**Which strain along [001] under uniaxial stress brings Ba2LaCu3O7 (Pmmm) to the wanted volume per atom**

To find the strain along [001] under uniaxial stress at which the volume per atom of Ba2LaCu3O7 (Pmmm) comes to 14.25 Å³ (within 0.02 Å³), I did a series of PBE calculations with VASP. Runs are possible at -3, -2, -1 and 0 % and at no setting in between.

At 0 %, the first result was 14.30 Å³. With the current value too high, and given that stretching a crystal usually gives it more volume, the sensible next step was -2 %. It produced 14.14 Å³. A linear estimate from the last two runs gives about -0.6 %. Running at -1 %, the nearest setting available, gave 14.22 Å³. Neither of the adjacent settings -1 % and 0 % gets within the tolerance, although 14.25 Å³ lies between what they give. The best of them is -1 %, with 14.22 Å³. By linear interpolation the target would be reached at about -0.6 %, which is not one of the available settings.